### Shear strain between [001] and [100] as a route to a target minimum direct gap in Ta2O5 (Cmmm)

At which shear strain between [001] and [100] does the minimum direct gap of Ta2O5 (Cmmm) reach 2.860 eV, within 0.007 eV? Calculations with optB88-vdW in VASP 6.6.1 answer this. The structures used here had been relaxed beforehand with HSE06. Runs could be performed at 0, +1.8, +3.6 and +5.4 % and at no other settings.

At 0 %, the first run yields 2.881 eV. With the first run placed at the extreme end of the range and its result too high, the search could only move in one direction. +3.6 % was therefore tried next, giving 2.796 eV.

The runs at 0 % and +3.6 % lie on either side of the target. At +1.8 %, between them, the value is 2.846 eV. For the neighbouring settings 0 % and +1.8 %, the results fall on either side of 2.860 eV and both lie outside the tolerance. +1.8 % is the closer, with 2.846 eV. A straight line between the two results meets the target at about +1.1 %.